**Tuning the minimum direct gap of BiSbTeSe2 (R3m) through the biaxial strain in the (0001) plane**

Sought is the biaxial strain in the (0001) plane at which BiSbTeSe2 (R3m) has a minimum direct gap of 0.97 eV (within 0.01 eV). Calculations with B3LYP in PySCF 2.15.1 are used for this. All structures had been relaxed beforehand, with PBE+D3(BJ). Only the settings -1.2, 0, +1.2 and +2.4 % can be used for the runs.

First, 0 % is tried. This gives 1.00 eV. The result is too high, and the direction cannot be told from a single run. At +2.4 %, 0.94 eV is then found. The last two runs are joined by a straight line, which meets the target at about +1.2 %. The nearest setting, +1.2 %, gives 0.97 eV. The result lies close enough to the target, and no further runs are needed. In total, three runs were made.